### Locating the share of As replaced by Sb at which CdSiAs2 (I-42d) reached the desired transverse speed of sound

Calculations with HSE06 in VASP were made to find at which share of As replaced by Sb the transverse speed of sound of CdSiAs2 (I-42d) would come to 2.272 km/s, with a tolerance of 0.020 km/s. Calculations could be performed at 0, 25, 50, 75 and 100 %, and at these settings alone.

The first run, at 0 %, gave 2.671 km/s. The first run used the extreme setting at one end of the available range, and its value was already too high. Only settings on one side of it could therefore bring the value down, and the next run used 25 %, which gave 2.536 km/s. A straight line through the two most recent runs met the target at roughly 74 %. Since 75 % was the nearest available setting, it was taken next. It gave 2.341 km/s. A linear estimate from the last two runs placed the target near 93 %. The run was made at the nearest available setting, 100 %, and gave 2.276 km/s. It fell within the tolerance, so the search stopped at this point.